**Search for the biaxial strain in the (11-20) plane that gives SiO2 (P6_222) the wanted mean nearest-neighbour distance**

Calculations with PBEsol (VASP 6.6.1) were used to establish which biaxial strain in the (11-20) plane brings the mean nearest-neighbour distance of SiO2 (P6_222) to 1.621 Å, with a tolerance of 0.001 Å. At -3, -1.5, 0 and +1.5 %, and at no other setting, runs could be performed.

The search begins at 0 %, where the result is 1.616 Å. Given that stretching a crystal usually moves its atoms apart, and that the value so far is too low, the next setting is +1.5 %. It gives 1.621 Å. With this value inside the tolerance, the search is complete.